The target is an elastic constant C13 of 50 GPa, with a tolerance of 4 GPa, and the candidates are 10 crystals that contain silicon. Their elastic constant C13 is calculated one by one with GFN1-xTB in tblite 0.8.0.

The following table collects the mean nearest-neighbour distance of every candidate, taken from earlier calculations.

| candidate | mean nearest-neighbour distance (Å) |
|---|---|
| Si3Ge4Sn2C (R3m) | 2.395 |
| TiSi5N8 (R-3m) | 1.835 |
| Si9Sn (I-4) | 2.428 |
| Si4Ge2PbC3 (I-4m2) | 2.105 |
| SiC4 (R-3m) | 1.620 |
| Si2PbN4 (I-42d) | 1.812 |
| Si3SnC4 (P3m1) | 1.934 |
| Si5Ge3Sn2 (R3m) | 2.474 |
| HfSi4C5 (P3m1) | 1.952 |
| SiSn (P6_3mc) | 2.613 |

Earlier results suggest a useful rule for crystals that contain silicon: where the mean nearest-neighbour distance is larger, the elastic constant C13 is mostly lower. The search followed this rule in choosing candidates.

For SiC4, the first candidate, the elastic constant C13 is 166 GPa.

With the result too high, SiSn is chosen next for its larger mean nearest-neighbour distance of 2.613 Å. It gives 43 GPa.

A straight line through the last two results puts the target at a mean nearest-neighbour distance of about 2.556 Å. Of the remaining candidates, Si5Ge3Sn2 comes nearest, with 2.474 Å, and it gives 44 GPa.

With the result too low, Si9Sn is chosen next for its smaller mean nearest-neighbour distance of 2.428 Å. It gives 65 GPa.

Within the four runs that were made, no crystal reached the target. The remaining window for the mean nearest-neighbour distance, bounded by 2.428 Å below and 2.474 Å above, follows from the results and from the rule that directed the search, and none of the untried candidates lies inside it. The nearest value obtained was that of Si5Ge3Sn2, 44 GPa.